Using r2SCAN in the unnamed code, we calculate the ionisation energy of 12 films that contain vanadium one by one until a value of 7.70 eV, within 0.20 eV, is found.

Earlier calculations provide the mean nearest-neighbour distance of every candidate. These values are collected in the following table.

| candidate | crystal structure | film | mean nearest-neighbour distance (Å) |
|---|---|---|---|
| ZrTiVN3(11-20) | P3m1 | 9.1 Å | 2.0121 |
| BiVO4(100) | I4_1/amd | 7.3 Å | 1.7890 |
| HfVO4(010) | Cmmm | 6.6 Å | 1.9048 |
| V2Mn2O7(010) | C2/m | 12.8 Å | 1.7759 |
| MgVO3(110) | Cmcm | 9.3 Å | 1.7785 |
| ScVO4(001) | I4_1/a | 5.3 Å | 1.7722 |
| TaVO5(100) | Pmn2_1 | 3.8 Å | 1.7508 |
| Li2VO2F(110) | C2/m | 7.9 Å | 1.9100 |
| Nb3VC2(11-20) | P3m1 | 9.3 Å | 2.0806 |
| V2O5(100) | Pmmn | 8.8 Å | 1.6781 |
| V2Cd2O7(110) | C2/m | 16.6 Å | 1.7993 |
| YVO4(101) | I4_1/a | 9.1 Å | 1.7977 |

Among films that contain vanadium, a larger mean nearest-neighbour distance mostly goes with a lower ionisation energy, as earlier results show. This tells us which candidates to try first. For TaVO5(100), the first candidate, the calculation yields 7.23 eV. Too low. Following the rule of thumb, we move to a smaller mean nearest-neighbour distance and calculate V2O5(100) (1.6781 Å), which gives 7.53 eV. The result agrees with the target within the tolerance, so the search ends with this crystal.